Goal: find the thickness of a hydrogen-capped film with (110) faces at which the minimum direct gap of SiGe (zinc blende) reaches 0.985 eV, within 0.060 eV. Calculated with PBEsol in VASP 6.6.1. We can compute at 3.9, 5.9, 7.8 and 9.8 Å and at no other settings.

First calculation at 7.8 Å gives 1.142 eV. Value too high so far. Direction unknown, so tried 3.9 Å. Got 2.090 eV.

Wrong direction. Next: 9.8 Å, on the other side. It gives 0.977 eV. The result is within the tolerance. The search is finished after three runs.